## SiGeO4 (Cmmm): adjusting strain along [100] under uniaxial stress to reach a target minimum direct gap

We look for the strain along [100] under uniaxial stress that brings the minimum direct gap of SiGeO4 (Cmmm) to 3.16 eV, within 0.01 eV, calculating each setting with PW91 in ABINIT. The crystal structures had been relaxed with PBEsol before these calculations. We can only run the calculations at -2, -1, 0, +1 and +2 %.

Run one is at -1 %. It gives 3.11 eV. This falls short of the target. A second run at -2 % shows how the value responds, giving 3.16 eV. The result matches the target within the tolerance, so we stop here.